# Finding the share of P replaced by As at which Ca2PI (R-3m) reaches a set mean nearest-neighbour distance

Sought is the share of P replaced by As that brings the mean nearest-neighbour distance of Ca2PI (R-3m) to 2.9493 Å, to within 0.0007 Å, as calculated with PBEsol in Quantum ESPRESSO 7.5. Runs can be done only at 0, 33.3, 66.7 and 100 %.

At 100 %, the first run gives 2.9997 Å.

Result of the first run: too high, at an extreme setting. That leaves the settings on one side only. Next: 33.3 %, which gives 2.9508 Å.

Right direction, too short a step: 0 % is tried next and gives 2.9491 Å.

Here the result meets the target of 2.9493 Å within the tolerance, and the search is finished.

An interpolation between the runs puts exactly 2.9493 Å at about 3.9 %.